The question is which pressure brings the change in volume per atom of WCS (C2/m) to −1.1 %, within 0.1 %. It is answered by PBE calculations carried out with VASP. Runs are available at 2.5, 5, 7.5 and 10 GPa and at no intermediate or further settings.

The first run, at 7.5 GPa, gives −3.0 %. The first value is under the target. To find which way to go, 2.5 GPa is tried next, which gives −1.1 %. This is sufficiently close to the target of −1.1 %, so the search ends after two runs.